Among 11 crystals that contain tantalum, one with a density of states near the Fermi level of 0.255 states/eV per atom, within 0.030 states/eV per atom, is wanted. Calculations with optB86b-vdW in VASP treat one candidate at a time. Earlier calculations give the mean nearest-neighbour distance of every candidate. These values are collected in the following table.

| candidate | structure | mean nearest-neighbour distance (Å) |
|---|---|---|
| Ta3W5 | Im-3m | 2.78 |
| ZrTaC2 | P4/mmm | 2.28 |
| TaWMo2 | P2/m | 2.75 |
| Ta2NbCN2 | P3m1 | 2.22 |
| Ti2TaC3 | P-3m1 | 2.18 |
| TaAl2Cu | I4/mmm | 2.68 |
| TaWMoP3 | P3m1 | 2.47 |
| TiTa2N3 | Amm2 | 2.20 |
| TaWMoN3 | P3m1 | 2.19 |
| Ta4Al3Ru | Im-3m | 2.76 |
| TaWTeSe3 | P3m1 | 2.61 |

The choice is guided by a trend seen in earlier results for crystals that contain tantalum. In these, the density of states near the Fermi level is mostly higher where the mean nearest-neighbour distance is larger.

The search starts with Ta2NbCN2. The result is 0.410 states/eV per atom.

The next candidate, Ti2TaC3, has a smaller mean nearest-neighbour distance of 2.18 Å, since the last result was too high. It gives 0.263 states/eV per atom.

The tolerance is satisfied. The search ends with this crystal.